## Finding the pressure at which Al2GaInSb4 (Pmm2) attains a target lattice parameter b

The question here is at which pressure the lattice parameter b of Al2GaInSb4 (Pmm2) reaches 8.79 Å, within 0.01 Å. I answered it with PBEsol calculations in VASP 6.6.1. I could run the calculations only at the following settings: 0, 1, 2, 3 and 4 GPa.

I began at 0 GPa, which gave 8.84 Å. It is known that pressure usually shortens the lattice parameters. Because the current value was too high, this pointed to 2 GPa as the next setting, and the run there gave 8.74 Å.

According to a linear estimate, the target lies at about 1.0 GPa. The run at 1 GPa, as close to this as the settings allow, gave 8.79 Å. This is within the tolerance, so the search ended there after three runs.